**Going through crystals of four elements to hit a chosen mean nearest-neighbour distance**

Goal: find, among 15 crystals of four elements, a crystal with a mean nearest-neighbour distance of 2.48 Å, within 0.05 Å. We run r2SCAN+D4 in VASP on one candidate at a time. For guidance, this is the known mean atomic mass of each candidate:

| candidate | structure | mean atomic mass (u) |
|---|---|---|
| K3NaTe2O6 | P-3 | 41.0 |
| AlGa3SbAs3 | Amm2 | 72.8 |
| Mg3Bi2S2Cl8 | C2/m | 55.9 |
| AlGa3BiAs3 | Amm2 | 83.7 |
| GaBAsP | P3m1 | 46.6 |
| CsCaIBr2 | Pmma | 91.9 |
| NaAuC2N2 | R-3 | 45.3 |
| CsKBi2O6 | Fm-3m | 68.6 |
| RbCaIBr2 | Pmma | 82.5 |
| Zn4CdSe2S3 | R3m | 62.8 |
| InP2BrO4 | P4/mmm | 40.1 |
| GaB2PN2 | P3m1 | 25.1 |
| AlB2PN2 | P3m1 | 17.9 |
| GaSb3Te2Se4 | Cm | 100.6 |
| AlGa4As3N2 | R3m | 55.9 |

In crystals of four elements, the trend from earlier results is that the mean nearest-neighbour distance is mostly larger where the mean atomic mass is higher. We'll let that guide the choice.

We begin with Zn4CdSe2S3 and get a mean nearest-neighbour distance of 2.37 Å. Since the result is below the target, we pick CsKBi2O6 with its higher mean atomic mass of 68.6 u. That gives 2.31 Å. So CsKBi2O6 took us further from the target, even though mean atomic mass said otherwise. Mean atomic mass is only a rough guide, and the search continues. Since the result is below the target, we pick AlGa3SbAs3 with its higher mean atomic mass of 72.8 u. That gives 2.47 Å. This crystal fits, and the search ends after three runs.